At what biaxial strain in the (001) plane does the volume per atom of Sr2TiO4 (I4/mmm) reach 13.251 Å³, to within 0.030 Å³? Calculations with PET-MAD-S 1.6 in UPET 0.3.1 answer the question. The choice is limited, as the calculations can be carried out only at -3, -2, -1 and 0 %.

The first run, at -3 %, gives 13.084 Å³.

So far the value is too low. Since stretching a crystal usually gives it more volume, the next setting to try is -2 %, which gives 13.263 Å³. That lies within the tolerance, and no further runs are needed.